Which of 15 crystals of space group I4mm has a maximum zone-centre phonon frequency without LO shift of 685.5 cm⁻¹, within 30.0 cm⁻¹? This was determined by calculating the maximum zone-centre phonon frequency without LO shift of one candidate at a time in VASP 6.6.1 with PBE. For each candidate, mean nearest-neighbour distance is already known from earlier calculations and is listed here:

```
candidate	mean nearest-neighbour distance (Å)
Sn2Pb3Te3Se2	3.033
CoNiCu	2.465
LaAl3Pt	2.641
ScBiSO2	2.353
MgTi2PbO6	1.940
AlWBi	2.804
Al3NiRu	2.533
WGeO5	1.823
HfWO5	1.879
CeNi2SiGe	2.490
YScInN3	2.279
SrYGaO4	2.079
Ca4BiAsO	2.641
SrCaTi2O6	2.020
ScBiSeO2	2.380
```

The choice was guided by a trend seen in earlier results for crystals of space group I4mm: a larger mean nearest-neighbour distance mostly comes with a lower maximum zone-centre phonon frequency without LO shift. A first calculation for MgTi2PbO6 yields 825.5 cm⁻¹. To bring the result down, SrCaTi2O6 was tried, having a larger mean nearest-neighbour distance of 2.020 Å. It gives 820.3 cm⁻¹. As the result is above the target, YScInN3 was chosen next for its larger mean nearest-neighbour distance (2.279 Å). This gives 566.7 cm⁻¹. From a straight line through the two most recent results, a mean nearest-neighbour distance of about 2.158 Å is expected to meet the target. SrYGaO4, with 2.079 Å, is nearest among those left and yields 674.9 cm⁻¹. This crystal is thus the one that was sought, found after four runs.